**Which of the crystals that contain nickel has the wanted density**

Here's a search through 12 crystals that contain nickel for a density of 8.947 g/cm³ (tolerance 0.100 g/cm³). Each density is an MEAM calculation in LAMMPS 22 Jul 2025, done one candidate at a time.

The table lists the mean atomic mass of each candidate, which was known beforehand:

```
candidate,structure,mean atomic mass (u)
CoNi4,I4/m,58.7
Ni3Pd,Fm-3m,70.6
CrNi3,P-6m2,57.0
MnCo4Ni3,P-4m2,58.3
MnNi3,I4/mmm,57.8
Ni3Pd4,R-3m,86.0
MnFe5CoNi,P4/mmm,56.5
NiPt3,Cu3Au type,161.0
NiCu,Pmmn,61.1
MnFeNi,I4mm,56.5
Mn3Ni5,Im-3m,57.3
Al2Ni,CdI2 type,37.6
```

Earlier results for crystals that contain nickel show that a higher mean atomic mass mostly goes with a higher density, so that's a useful guide for picking the next candidate.

MnFe5CoNi comes first, at 7.989 g/cm³. That's too low, so next is a crystal with a higher mean atomic mass: NiCu, at 61.1 u. It gives 8.934 g/cm³. It's within the tolerance, so this is the one. Total: two runs.